The task is to find the strain along [11-20] under uniaxial stress at which TiSn3SeS7 (P3m1) has a band gap of 0.308 eV, within 0.030 eV, using HSE06 in VASP 6.6.1. All structures come from an earlier relaxation with rev-vdW-DF2. Calculations are available only at the following settings: -4.5, -3, -1.5 and 0 %.

At -3 %, the first run yields 0.563 eV. A second run is needed to find the direction, since the value is too high. At 0 % it gives 0.898 eV. A straight line through the two latest runs gives about -5.3 %. Rounded to the nearest setting, -4.5 %, the run yields 0.326 eV. With this value inside the tolerance, the search is complete after three runs.